Aim of this experiment: find the share of Ge replaced by Si that brings the density of ZrGe2 (Cmcm) to 5.79 g/cm³ (tolerance 0.10 g/cm³). Method: MACE-MPA-0, as implemented in MACE 0.3.16. No settings other than 0, 25, 62.5, 75 and 100 % can be used for a run.

Run 1 is made at 25 %. Result: 6.66 g/cm³. Too high. To learn the direction, we make a second run at 0 %, which yields 7.18 g/cm³. Drawing a straight line through the last two results, we expect the target near 67 %. The closest setting we can use is 62.5 %. It gives 5.82 g/cm³. Since this value is within the tolerance, we stop here, after three runs.